**A screen of crystals that contain tungsten by shear modulus**

We looked for a crystal among 13 crystals that contain tungsten whose shear modulus is 26 GPa, with a tolerance of 1 GPa. Each candidate was calculated in turn with MACE-MPA-0+D3(BJ) in MACE. From earlier calculations we already know the volume per atom for every candidate. These values are shown here:

\begin{tabular}{lr}
\hline
candidate & volume per atom (Å³) \\
\hline
W2Mo2SeS7 (Pm) & 18.04 \\
WSeS (P6\_3mc) & 19.46 \\
WMoTeSe3 (P2/m) & 21.70 \\
WMo3TeS7 (P3m1) & 18.44 \\
WMoSe4 (P-6m2) & 20.48 \\
W3MoTe8 (Pmm2) & 24.71 \\
WS2 (R3m) & 17.67 \\
W3MoSe2S6 (Cm) & 18.51 \\
W2MoSeS5 (Cm) & 18.10 \\
WMoTe4 (P-6m2) & 24.53 \\
W3MoTeSe3S4 (Pm) & 19.65 \\
WMoSe3S (P3m1) & 19.71 \\
WMo3S8 (Imm2) & 17.86 \\
\hline
\end{tabular}

Our choice was guided by earlier results for crystals that contain tungsten, where those with a larger volume per atom mostly have a lower shear modulus. First we calculated WMoSe3S: 35 GPa. This is higher than we want, so we went to WMoTe4, whose volume per atom of 24.53 Å³ is larger. We get 28 GPa. The result is too high. W3MoTe8, with a volume per atom of 24.71 Å³, is a candidate with a larger volume per atom, and it gives 27 GPa. That is close enough, so this is the one.